The search here runs through 10 crystals that contain magnesium, looking for a band gap of 4.735 eV within 0.200 eV. Each candidate is calculated in turn with LAK, using VASP. Before these calculations, the crystal structures had been relaxed with PBEsol.

Already on hand for all candidates is the mean atomic mass, given below.

\begin{tabular}{lrr}
\hline
candidate & structure & mean atomic mass (u) \\
\hline
Mg6SiSn2 & Immm & 45.70 \\
MgSb2 & I4/mmm & 89.27 \\
MgAl2O4 & I4/mmm & 20.32 \\
MgZnSi2N4 & P2\_1 & 25.24 \\
Mg4ZnO5 & R-3m & 24.26 \\
Mg2SiO4 & spinel & 20.10 \\
RbYMg4As4 & P2/m & 57.13 \\
ScAlMgO4 & R3m & 22.89 \\
CaMg2Sb2 & P-3m1 & 66.44 \\
MgZnCd3Te5 & R3m & 106.49 \\
\hline
\end{tabular}

Guided by earlier results for crystals that contain magnesium, the search relies on the finding that those with a higher mean atomic mass mostly show a smaller band gap.

The first candidate is MgZnCd3Te5, and its band gap comes out as 1.610 eV. To bring the value up, a crystal with a lower mean atomic mass is chosen: RbYMg4As4, at 57.13 u. It gives 1.309 eV. With RbYMg4As4, the value drifts away from the target despite the rule of thumb. So mean atomic mass is only part of the picture, and the search carries on. Since the value is below the target, Mg2SiO4 follows, its mean atomic mass of 20.10 u being lower. It returns 6.166 eV. A linear estimate aims at a mean atomic mass of about 31.01 u, and MgZnSi2N4, at 25.24 u, is the nearest candidate remaining. It gives 4.665 eV. That matches the target of 4.735 eV, so this crystal is the one sought.